The goal is an effective hole mass of 0.66 mₑ, to within 0.02 mₑ, among 11 single layers that contain selenium. Candidates are calculated one after another with LDA in SIESTA 5.4.2. The band gap of each candidate is known from earlier calculations:

```
candidate,band gap (eV)
HfPtSe3S,0.494
Hf3TeSeS4,0.493
Al5GaTe2Se4,1.825
GeSe,0.974
ZrHfSe4,0.354
PtSnSe2S2,1.077
In4Te2SeS,1.504
WSe2,1.733
Bi2TeSe2,1.101
Zr3TeSeS4,0.446
MoSe2,1.614
```

In earlier results for single layers that contain selenium, band gaps and effective hole masses mostly rise together: a larger band gap, a larger effective hole mass. The selection follows this trend. HfPtSe3S comes first and gives 0.43 mₑ. The value falls short of the target, so the next candidate has a larger band gap. Bi2TeSe2, at 1.101 eV, gives 0.66 mₑ. That is the crystal sought. Search complete after two runs.